For Si2Ge3Sn (C222), which biaxial strain in the (001) plane gives a density of 4.74 g/cm³? A result within 0.01 g/cm³ counts. We find out with PBEsol in GPAW. The calculations can be done at -2, -1, 0, +1 and +2 %. No other settings are available.

We start at 0 %. The result is 4.62 g/cm³. The last value was too low. Since stretching a crystal usually lowers its density, the right move is toward -2 %. The result there is 4.73 g/cm³. That is within the tolerance, so the search stops here.